### Finding the biaxial strain in the (010) plane that gives TaNbAsP (Cm) a chosen mean nearest-neighbour distance

We want to find the biaxial strain in the (010) plane at which TaNbAsP (Cm) has a mean nearest-neighbour distance of 2.5691 Å, with a tolerance of 0.0008 Å. To do this, we run SevenNet-l3i5 calculations in SevenNet at several settings. The calculations can only be run at the following settings: -2.25, -1.5, -0.75 and 0 %.

The first run, at 0 %, gives 2.5749 Å.

The result so far is too high. Since stretching a crystal usually moves its atoms apart, the next setting should lie on the side that corrects this, so we ran −0.75 %, which gave 2.5697 Å. That is close enough to the target of 2.5691 Å, and no further runs were needed. In total the search took two runs.